The goal is a crystal with a lattice thermal conductivity at 300 K of 32 W/(m K), within 1 W/(m K). The candidates are 9 crystals of space group Pmc2_1. We compute them one after another with PET-MAD-S 1.6 in UPET 0.3.1.

The following table gives the known mean atomic mass for all candidates.

| candidate | mean atomic mass (u) |
|---|---|
| MgZnS2 | 38.5 |
| MgZnSe2 | 61.9 |
| ZnGaNO | 41.3 |
| ScGaN2 | 35.7 |
| MgZnO2 | 30.4 |
| ZnAlNO | 30.6 |
| Zn2SO | 44.7 |
| MgZnTe2 | 86.2 |
| ZnInNO | 52.6 |

In earlier results for crystals of space group Pmc2_1, a higher mean atomic mass usually accompanies a lower lattice thermal conductivity at 300 K. Candidates are chosen with this in mind. The search begins with ZnInNO. Its lattice thermal conductivity at 300 K is 18 W/(m K). The value lies below the target, so we move to a lower mean atomic mass. ZnAlNO has 30.6 u and gives 28 W/(m K). The result undershoots. A lower mean atomic mass should help, so we take MgZnO2 (30.4 u). It returns 32 W/(m K). This crystal is therefore the one sought, and the search ends.